### Screening crystals that contain thallium for a given band gap

Using GPAW 26.7.0 with PBEsol, the band gap is calculated for candidates from 12 crystals that contain thallium, one at a time, until one reaches 2.12 eV within 0.10 eV. The candidates and their formation energy, as obtained in earlier calculations, are tabulated below.

```
candidate   structure  formation energy (eV/atom)
TlNi2Se2       I4/mmm                      -0.258
TlFe2            Cmmm                       0.564
InTl3C3         P-6m2                       1.443
Na3TlF6         Fm-3m                      -2.253
TlPbBr3          R-3c                      -0.942
CaTl        CsCl type                      -0.515
CsTlGe2Cl6     P4/mmm                      -1.159
VTl3Se4         I-43m                      -0.473
Cs3TlCl6        Fm-3m                      -1.546
CaScTlN2          R3m                      -0.896
CsTiTlF6         P3m1                      -2.994
LaTa2TlO7      P4/mmm                      -2.762
```

Previous results show a tendency, within crystals that contain thallium, for a higher formation energy to go with a smaller band gap. This informs the order in which candidates are examined. First to be calculated is CsTiTlF6, with a band gap of 4.07 eV. With the value above the target, a candidate with a higher formation energy is needed, and Cs3TlCl6 (-1.546 eV/atom) gives 2.68 eV. Linear estimate from the last two results: formation energy about -0.963 eV/atom. Closest remaining candidate: TlPbBr3, at -0.942 eV/atom. Result: 2.19 eV. The result is within tolerance of the target, which identifies this as the crystal sought.